This study addressed the pressure required for a lattice parameter c of 10.340 Å in BaZrAl2O6 (P2_1/c), within 0.007 Å. The lattice parameter c was calculated with rigid-ion Morse using LAMMPS. Only the settings 0, 2.5, 5 and 10 GPa were available for the calculations.

The search began at 5 GPa, which gave 10.299 Å. The result was too low, so the next setting was taken on the side indicated by the relation that pressure usually shortens the lattice parameters. 0 GPa was then calculated, giving 10.360 Å.

A linear estimate based on the last two runs gave about 1.6 GPa, and the next calculation was made at the nearest setting, 2.5 GPa. It gave 10.327 Å. Between 0 GPa and 2.5 GPa, two adjacent settings, the result crossed the target of 10.340 Å without either value falling within the tolerance. The nearest result, 10.327 Å, was obtained with 2.5 GPa. By linear interpolation, the target corresponded to about 1.5 GPa.